## Finding a crystal with a set electron affinity among films that contain aluminium

To find which of 10 films that contain aluminium reaches an electron affinity of 4.588 eV within 0.060 eV, we ran HSE06@PBE calculations in GPAW, one candidate at a time. Structure relaxation had been done in advance, with PBE. Earlier calculations had given the band gap for every candidate, as shown in the following table.

```
candidate        crystal structure    film  band gap (eV)
Al2Ga2AsP3(010)                 Cm   5.9 Å            1.8
Al2InAs3(11-20)               P3m1   6.2 Å            1.0
Al4N3F3(100)                    C2  12.3 Å            2.8
Al2GaP3(11-20)                P3m1   7.8 Å            2.1
AlInAs2(11-20)                 R3m   6.3 Å            1.0
Al4As3P(010)                    Cm  10.0 Å            1.5
AlBiO3(001)                   C2/m  13.5 Å            2.8
AlGaInN3(11-20)               P3m1   8.2 Å            1.9
Al2CO(11-20)                 P-6m2   6.9 Å            3.2
AlGa2As2P(010)                Imm2   4.0 Å            2.5
```

We used a trend from earlier results for films that contain aluminium: those with a larger band gap mostly have a smaller electron affinity.

We started with Al2CO(11-20), which gave 2.634 eV. The result fell short of the target, so we went to Al2InAs3(11-20), whose band gap of 1.0 eV is smaller. It gave 4.577 eV. It was within the tolerance, so this crystal was the one sought and the search stopped.